Using PET-OMat-S+D3(BJ) in UPET 0.3.1, we calculate the formation energy of 13 crystals that contain sulfur one by one until one reaches -0.707 eV/atom within 0.030 eV/atom. Earlier calculations have already provided the volume per atom of every candidate:

| candidate | structure | volume per atom (Å³) |
|---|---|---|
| Hg2SeS | P3m1 | 27.7 |
| MgCdHg2SeS3 | Pm | 25.6 |
| Hg4Se3S | Pm | 26.0 |
| Zn4TeS3 | P-4m2 | 21.5 |
| CdHgTeS | R3m | 30.2 |
| Sc2Zn2S5 | P-3m1 | 18.5 |
| In2SeS | P-6m2 | 27.9 |
| WMoSe2S2 | P3m1 | 18.6 |
| Sn4SeS7 | P3m1 | 23.1 |
| Cd4HgS5 | R3m | 25.3 |
| BiSb3Te3S3 | Cm | 28.0 |
| PtSn2Se4S2 | Cm | 22.6 |
| CsPt2S3 | R-3m | 25.1 |

For crystals that contain sulfur, earlier results link a larger volume per atom mostly to a higher formation energy. The next candidate is chosen accordingly.

The first calculation, for Sn4SeS7, gives -0.521 eV/atom.

The result is above the target, so the next candidate has a smaller volume per atom. Zn4TeS3, at 21.5 Å³, gives -0.711 eV/atom.

This is the crystal that was looked for, and the search ends.